## Finding the pressure that gives InN (wurtzite) a target transverse speed of sound

We look for the pressure at which InN (wurtzite) has a transverse speed of sound of 2.768 km/s, within 0.006 km/s, using PBEsol calculations in VASP. Calculations are available only at the following settings: 0, 1.5, 3 and 6 GPa.

At 0 GPa, the result is 2.797 km/s. Starting at an extreme setting gave a value above the target. The remaining candidates therefore all lie on one side, and 3 GPa is tried next. The result is 2.736 km/s.

From the last two runs, a linear estimate gives about 1.4 GPa. The closest available setting, 1.5 GPa, yields 2.767 km/s. With this value inside the tolerance, no further runs are needed.